The question is at which biaxial strain in the (010) plane the volume per atom of Au4Mo (C2/m) reaches 17.373 Å³, within 0.010 Å³. Calculations with PET-OMat-S in UPET answer it. Runs are available only at -1, 0, +1 and +2 %.

Run one is at +1 % and gives 17.514 Å³.
So far the result is too high. Because stretching a crystal usually gives it more volume, the search moved to −1 %. That run gave 17.367 Å³.
This value lies close enough to the target of 17.373 Å³. The search is complete.